Search across 14 crystals of space group I-4m2. Target band gap: 5.4 eV ± 0.2 eV. Each candidate is run with r2SCAN+rVV10 in the unnamed plane-wave code.

Formation energy of the candidates, from earlier calculations:

\begin{tabular}{lr}
\hline
candidate & formation energy (eV/atom) \\
\hline
Si5C & 0.23 \\
GeSn2 & 0.04 \\
MgZn4O5 & -1.90 \\
MgZn4S5 & -1.15 \\
GeSb2Te4 & 0.01 \\
Si2Pb3C & 0.87 \\
Si2Ge & 0.01 \\
MgZn4Te5 & -0.62 \\
ThHfSi2O8 & -3.52 \\
GeBi2Te2S2 & -0.09 \\
ZrHfSi2O8 & -3.50 \\
GeSb2S4 & -0.23 \\
SrCu4PbO4 & -1.14 \\
Y5Sc3In4N12 & -1.37 \\
\hline
\end{tabular}

Guide for the selection: in earlier results for crystals of space group I-4m2, formation energies and band gaps mostly move in opposite directions. Si5C is run first and gives 0.0 eV. Result too low. Next candidate ZrHfSi2O8, formation energy -3.50 eV/atom, lower than before. Result 5.4 eV. Search closed. ZrHfSi2O8 reaches 5.4 eV against a target of 5.4 eV.